### Locating the biaxial strain in the (11-20) plane at which Zr2NbO6 (P-3m1) attains a given in-plane stress

At what biaxial strain in the (11-20) plane does the in-plane stress of Zr2NbO6 (P-3m1) reach 3.5 GPa, within 0.4 GPa? We answer this with PET-OMat-S calculations in UPET 0.3.1. Runs are limited to -1, -0.5, +0.5 and +1 %, and no intermediate settings are available.

The initial calculation at -0.5 % yields -2.0 GPa. So far the value is too low. It is known that more stretching needs more tensile stress. The search therefore moves to +0.5 %, which gives 1.9 GPa. The last two results define a straight line that meets the target at about +0.91 %. At +1 %, the nearest setting available, the value is 3.7 GPa. With this, the target of 3.5 GPa is met within the tolerance, and the search stops here.